Which of 11 crystals of space group P4/mmm has a density of 4.93 g/cm³, within 0.40 g/cm³, is examined here with PBEsol in VASP 6.6.1, the density being calculated for one candidate at a time.

The mean atomic mass is already known for each candidate and is listed in the following table.

```
candidate,mean atomic mass (u)
AlCoAg2,75.4
YTaGe2O6,51.1
Ba2TaGaO6,62.1
Pr2MgSnO6,52.1
TiVCo4Sn2,71.5
CsNaF2,48.5
PtWMo2,142.7
Ga2InCu,79.5
TiInP2,56.2
NaSnBi2,139.9
ZnNiAu2,129.5
```

Earlier results indicate that, within crystals of space group P4/mmm, the density mostly rises with the mean atomic mass: those with a higher mean atomic mass have a higher density. The search was directed on this basis.

1. The first candidate is AlCoAg2, for which a density of 8.80 g/cm³ is obtained.
2. To lower the result, a crystal with a lower mean atomic mass is selected: CsNaF2 (48.5 u). Its calculation yields 3.72 g/cm³.
3. Linear estimation based on the previous two results points to a mean atomic mass of about 54.9 u. Accordingly, TiInP2, with 56.2 u, is calculated next, giving 5.18 g/cm³.

This crystal meets the target within the tolerance and is thus the one being looked for.